For AlAs (wurtzite), the biaxial strain in the (0001) plane giving a band gap of 1.635 eV within 0.030 eV is sought by calculation (PBE+D3(BJ), GPAW). Available settings for the runs: 0, +1, +2 and +3 %. No other values can be run.

Run 1, at +2 %, gives 1.391 eV.

Too low. One run does not show which way to go, so a second run at +1 %: 1.631 eV. The target was 1.635 eV, and this result is within tolerance. Done.